### Finding the biaxial strain in the (0001) plane that gives W2TeSe3 (P3m1) the wanted mean nearest-neighbour distance

At which biaxial strain in the (0001) plane does the mean nearest-neighbour distance of W2TeSe3 (P3m1) reach 2.6020 Å, within 0.0010 Å? To answer this, we ran rev-vdW-DF2 calculations in VASP. We only have calculations at 0, +1, +2 and +3 %, so those are the settings to choose from.

We start at 0 %, which gives 2.5814 Å. So far the result is too low. We know that stretching a crystal usually moves its atoms apart, so the search moves to +1 %. That run gives 2.5878 Å. A straight line through the last two runs reaches the target at about +3.2 %. The nearest available setting is +3 %, which gives 2.6017 Å. That result is within the tolerance, which ends the search.